## Finding a crystal of the right band gap among films that contain gallium

We search 15 films that contain gallium for a band gap of 1.89 eV, within 0.10 eV, calculating one candidate at a time with PBE in Quantum ESPRESSO. We begin from the mean nearest-neighbour distances obtained in earlier calculations, shown for each candidate in the table that follows.

<table>
<tr><th>candidate</th><th>crystal structure</th><th>film</th><th>mean nearest-neighbour distance (Å)</th></tr>
<tr><td>Ga3SbAsP(11-20)</td><td>P3m1</td><td>4.1 Å</td><td>2.420</td></tr>
<tr><td>Ga2O3(0001)</td><td>R-3c</td><td>9.1 Å</td><td>1.899</td></tr>
<tr><td>GaP(110)</td><td>zinc blende</td><td>15.6 Å</td><td>2.368</td></tr>
<tr><td>GaFe3(111)</td><td>Cu3Au type</td><td>4.2 Å</td><td>2.457</td></tr>
<tr><td>TaGaO4(010)</td><td>Pmc2_1</td><td>10.0 Å</td><td>1.954</td></tr>
<tr><td>Ga2BiP(11-20)</td><td>R3m</td><td>8.4 Å</td><td>2.483</td></tr>
<tr><td>Ga5AsP4(010)</td><td>Cm</td><td>5.9 Å</td><td>2.376</td></tr>
<tr><td>GaInAsP(11-20)</td><td>P3m1</td><td>8.3 Å</td><td>2.439</td></tr>
<tr><td>Ga3In2P5(010)</td><td>Cm</td><td>8.0 Å</td><td>2.401</td></tr>
<tr><td>GaCuS2(11-20)</td><td>P3m1</td><td>3.8 Å</td><td>2.216</td></tr>
<tr><td>MnGaCo2(110)</td><td>Heusler</td><td>8.1 Å</td><td>2.436</td></tr>
<tr><td>AlGa2N3(11-20)</td><td>P3m1</td><td>9.5 Å</td><td>1.892</td></tr>
<tr><td>Li2GaPTe(110)</td><td>–</td><td>10 Å, Li at the surface</td><td>2.539</td></tr>
<tr><td>Ga3InO6(100)</td><td>–</td><td>12 Å, In at the surface</td><td>1.899</td></tr>
<tr><td>AlGaO3(100)</td><td>C2/m</td><td>20.9 Å</td><td>1.847</td></tr>
</table>

Since earlier results for films that contain gallium show that a larger mean nearest-neighbour distance mostly comes with a smaller band gap, we choose the next candidate with this in mind.

1. For the first candidate, Ga5AsP4(010), the calculation gives 0.48 eV.
2. The result is too low, so we pick TaGaO4(010), which has a smaller mean nearest-neighbour distance of 1.954 Å. Its calculation gives 2.93 eV.
3. A linear estimate based on the last two results gives a mean nearest-neighbour distance of about 2.133 Å, and GaCuS2(11-20), with 2.216 Å, is closest among the remaining candidates. Its result is 1.84 eV.

The search is thus finished after three runs, since this crystal is the one we set out to find.